Screening crystals of three elements for a target degree of spin polarisation near the Fermi level

We have 10 crystals of three elements and want one whose degree of spin polarisation near the Fermi level is 10 %, give or take 1 %. The degree of spin polarisation near the Fermi level is calculated with GPAW at the MS2 level, one crystal at a time. These calculations start from crystal structures that had been relaxed with another method, namely PBE. We can make use of the mean atomic mass, which is known for every candidate and given in this table.

<table>
<tr><th>candidate</th><th>mean atomic mass (u)</th></tr>
<tr><td>AlFe2B2 (Cmmm)</td><td>32.06</td></tr>
<tr><td>ScFeGe (P-62m)</td><td>57.81</td></tr>
<tr><td>Co2AgIr (P4/mmm)</td><td>104.49</td></tr>
<tr><td>Ni2PBr (R3m)</td><td>57.07</td></tr>
<tr><td>MnAuP (P-62m)</td><td>94.29</td></tr>
<tr><td>LaMn2Si2 (I4/mmm)</td><td>60.99</td></tr>
<tr><td>Ti2AlCo (P4/mmm)</td><td>45.41</td></tr>
<tr><td>SrRuO3 (cubic perovskite)</td><td>47.34</td></tr>
<tr><td>MnCrB8 (P2/m)</td><td>19.34</td></tr>
<tr><td>MnNi2Ge (Heusler)</td><td>61.24</td></tr>
</table>

A helpful pattern from earlier results on crystals of three elements is that a higher mean atomic mass usually comes with a higher degree of spin polarisation near the Fermi level. We follow it when choosing.

We start with LaMn2Si2, whose degree of spin polarisation near the Fermi level comes out as 35 %. The result is above the target, so the next candidate should have a lower mean atomic mass. We choose AlFe2B2, with 32.06 u, and get 26 %. Since the value is too high, we look for a lower mean atomic mass. MnCrB8 has 19.34 u, and its result is 1 %. Let us take stock after three runs. The results and the rule we followed both point to mean atomic mass between 19.34 u and 32.06 u for the crystal we are looking for. Unfortunately, no untried candidate lies in that window, and so we stop. For the record, MnCrB8 came closest, with 1 %.